### Tuning the biaxial strain in the (110) plane to reach a chosen density in GaMo3 (Pm-3n)

The goal is a density of 9.73 g/cm³ for GaMo3 (Pm-3n), within 0.02 g/cm³. We look for the biaxial strain in the (110) plane that gives it. The runs use PET-OMAD-S in UPET 0.3.1. Nothing between the listed points is computed. The available settings are -1.2, 0, +1.2 and +2.4 %.

Start with 0 %. The value comes out at 10.03 g/cm³.
The value came out too high. What we know is that stretching a crystal usually lowers its density. So +1.2 % is the sensible next step. It gives 9.89 g/cm³.
From a straight line through the last two runs, the target sits at roughly +2.6 %. Running at +2.4 %, the closest option, gives 9.74 g/cm³.
That result falls inside the tolerance. The search ends here, with three runs in total.

The table below lists every run described so far. They appear in the order in which they were done.

| strain (%) | density (g/cm³) |
|---|---|
| 0 | 10.03 |
| 1.2 | 9.89 |
| 2.4 | 9.74 |